**Screening crystals of space group P6_3/mmc that contain oxygen for a target density**

We search 10 crystals of space group P6_3/mmc that contain oxygen for one with a density of 4.4 g/cm³ (to within 0.1 g/cm³), calculating candidates one by one with r2SCAN in the unnamed code. We list the known mean atomic mass for each candidate here.

\begin{tabular}{lr}
\hline
candidate & mean atomic mass (u) \\
\hline
YAgO2 & 57.19 \\
AlCuO2 & 30.63 \\
GaCuO2 & 41.32 \\
Ba2Mn2Bi2O & 116.93 \\
GaInO3 & 46.51 \\
LaCuO2 & 58.61 \\
NaTaO2 & 58.98 \\
InCuO2 & 52.59 \\
Mg2AlInO5 & 30.05 \\
LiGaO2 & 27.17 \\
\hline
\end{tabular}

Since earlier results for crystals of space group P6_3/mmc that contain oxygen mostly pair a higher mean atomic mass with a higher density, we choose candidates accordingly.

1. The first result, for YAgO2, is 5.8 g/cm³.
2. The value is above the target. The next candidate should have a lower mean atomic mass. AlCuO2 has 30.63 u, and it gives 5.1 g/cm³.
3. The result is above the target. Next is LiGaO2, with a lower mean atomic mass of 27.17 u, giving 4.2 g/cm³.
4. Since the value falls short, we try Mg2AlInO5, whose mean atomic mass is higher at 30.05 u. It gives 4.4 g/cm³.

With this result the crystal meets the target of 4.4 g/cm³, and we stop after four runs.